Which of 10 crystals that contain vanadium has a mean nearest-neighbour distance of 2.6131 Å, within 0.0300 Å? We calculate the mean nearest-neighbour distance with SevenNet-0 in SevenNet, one candidate at a time.

For each candidate we already know the mean atomic mass. The table lists it.

| candidate | mean atomic mass (u) |
|---|---|
| ZrVMn (Imma) | 65.70 |
| Li2V3MnO8 (R3m) | 24.97 |
| Sr2ZrVS6 (P-3m1) | 50.98 |
| TaVBi2O8 (I-4m2) | 64.82 |
| ZrVSi4 (P2/c) | 42.42 |
| ScNb2VB4 (Amm2) | 40.62 |
| V5W3Ge (Fmm2) | 97.65 |
| V2AsC (P6_3/mmc) | 47.20 |
| VSe (NiAs type) | 64.96 |
| VGeO4 (Cmmm) | 31.26 |

We can lean on earlier results for crystals that contain vanadium. In those, crystals with a higher mean atomic mass mostly had a larger mean nearest-neighbour distance. The choice follows this trend. First up is VGeO4, with a mean nearest-neighbour distance of 1.9226 Å. That is too low. So next we pick a crystal with a higher mean atomic mass: ZrVMn, at 65.70 u. It gives 2.6539 Å. The linear estimate from the last two results is a mean atomic mass of about 63.78 u. TaVBi2O8, at 64.82 u, is the nearest one left. Its result is 1.9057 Å. We are below the target. So we look for a higher mean atomic mass. VSe, at 64.96 u, gives 2.6056 Å. It meets the target within the tolerance. We have found our crystal.